The task is to find, among 11 crystals that contain lead, one with a Young's modulus of 72.55 GPa to within 6.00 GPa. I run PBE in the unnamed plane-wave code for one candidate after another. The formation energy of each candidate is known from earlier calculations and is listed below.

| candidate | structure | formation energy (eV/atom) |
|---|---|---|
| Ge3Pb | P-4m2 | 0.18 |
| BaNb2PbO6 | P4/mmm | -2.41 |
| Pb7SeS6 | C2/m | -0.56 |
| ScPb2SbO6 | P4/mmm | -1.77 |
| Si2Ge2PbC | P3m1 | 0.34 |
| Ba2TiPbO6 | Fm-3m | -2.37 |
| CaZr2PbO6 | Cmmm | -2.83 |
| MgPb2TeSe2 | Immm | -0.66 |
| Mg2PbSe2S | P-3m1 | -1.02 |
| Pb4Te2SeS | P2/m | -0.47 |
| Si5Sn2Pb | Cm | 0.24 |

For crystals that contain lead, earlier results link a higher formation energy to a lower value of Young's modulus in most cases. I pick candidates with this in mind.

I start with CaZr2PbO6, which gives 207.51 GPa. That is too high, so I take a crystal with a higher formation energy next: Pb4Te2SeS, whose formation energy is -0.47 eV/atom. It gives 64.12 GPa. The straight line through the last two results crosses the target at a formation energy near -0.61 eV/atom. The nearest candidate still open is Pb7SeS6, with -0.56 eV/atom, and its result is 74.58 GPa. This crystal meets the target, and I end the search.